The question is which biaxial strain in the (001) plane brings the net spin moment per atom of Fe (bcc) to 2.49 μB within 0.01 μB. I calculate this with r2SCAN in VASP 6.6.1. I used structures that had been relaxed beforehand with LDA. Only the settings -1.6, -0.8, 0, +0.8 and +1.6 % can be calculated here.

Starting at -1.6 %, I get 2.33 μB.

The first run uses the setting at one end of the range and gives a value that is too low. Only settings on one side remain, so 0 % comes next. It gives 2.42 μB.

A linear estimate from the last two runs puts the target near +1.24 %, so I run at +1.6 %, the closest available setting. It gives 2.49 μB.

It meets the target of 2.49 μB within the tolerance, so I made no further runs.